**Screening molybdenum-doped crystals for a set substitution energy**

We search 12 molybdenum-doped crystals for a substitution energy of 1.4 eV, allowing 0.1 eV either way. One candidate at a time, the substitution energy is calculated with SevenNet-0 in SevenNet. From earlier calculations, we already know the change in volume per atom of each candidate. The table below lists these values.

\begin{tabular}{lrrr}
\hline
candidate & crystal structure & defect & change in volume (\%) \\
\hline
NbWC & P3m1 & Mo-doped, cell of 27 atoms & 0.0 \\
Zr2Hf2C3N & R-3m & Mo-doped, cell of 32 atoms & -0.9 \\
Ir3W & P6\_3/mmc & Mo-doped, cell of 24 atoms & 0.0 \\
W2B & I4/mcm & Mo-doped, cell of 24 atoms & -0.1 \\
NbCr2 & cubic Laves & Mo-doped, cell of 24 atoms & 1.3 \\
GaP & zinc blende & Mo-doped, cell of 32 atoms & -0.3 \\
CrAl2Fe & P4/mmm & Mo-doped, cell of 32 atoms & 1.5 \\
Ta4NbN5 & P-6m2 & Mo-doped, cell of 40 atoms & -0.2 \\
HfTa2C3 & I4/mmm & Mo-doped, cell of 30 atoms & -1.0 \\
MgTe & wurtzite & Mo-doped, cell of 48 atoms & -0.6 \\
V & bcc & Mo-doped, cell of 32 atoms & 0.5 \\
Hf2Al4C5 & R-3m & Mo-doped, cell of 33 atoms & -0.9 \\
\hline
\end{tabular}

When choosing among molybdenum-doped crystals, it helps that a larger change in volume per atom has mostly gone with a lower substitution energy in earlier results for such crystals. We let this guide the search. Starting with Mo-doped CrAl2Fe, we find a substitution energy of −0.2 eV. Too low. The next candidate should have a smaller change in volume per atom, so we pick Mo-doped V, with 0.5 %, and get −0.4 eV. Mo-doped V did not behave as the rule of thumb suggested: its result moved away from the target. So the change in volume per atom is not the whole story, and we keep searching. We are too low, which points to a crystal with a smaller change in volume per atom. With −0.3 %, Mo-doped GaP fits, and it gives 1.4 eV. That makes this crystal the one we wanted, and the search is done.